The target is an ionisation energy of 7.69 eV, within 0.10 eV, among 9 films that contain silicon. Each candidate is calculated in turn with HSE06@PBE, using GPAW 26.7.0. Relaxed structures served as input, obtained beforehand with r2SCAN.

Below, the band gap of each candidate is given as found in earlier calculations.

```
candidate        crystal structure              film  band gap (eV)
SiGe3(100)                    C2/m   6.5 Å, H-capped           1.76
Li2SiO3(110)                Cmc2_1            13.7 Å           6.22
HfSiC2(11-20)                 P3m1             8.4 Å           1.98
LaTaSiGeO8(100)              I-4m2             6.9 Å           4.82
SiGe2(100)                    Imma   7.9 Å, H-capped           1.87
SiSn(10-10)               wurtzite   7.3 Å, H-capped           1.53
ZnSiAsP(010)                    Cc             3.9 Å           2.02
SiGeO4(001)                     C2            19.0 Å           5.06
SiGe4(100)                    C2/m  17.2 Å, H-capped           1.29
```

The choice is guided by earlier results for films that contain silicon: those with a larger band gap mostly have a higher ionisation energy.

The first candidate is SiGeO4(001), with an ionisation energy of 9.49 eV. Since the result exceeds the target, ZnSiAsP(010) follows, its band gap being smaller at 2.02 eV. The result is 6.06 eV. Since the result falls short of the target, LaTaSiGeO8(100) follows, its band gap being larger at 4.82 eV. The result is 8.24 eV. No match was found. Judging by the results gathered and the rule used to steer the search, the expected band gap lies between 2.02 eV and 4.82 eV, but none of the candidates not yet tried falls within it. Of the crystals computed, LaTaSiGeO8(100) came closest, at 8.24 eV.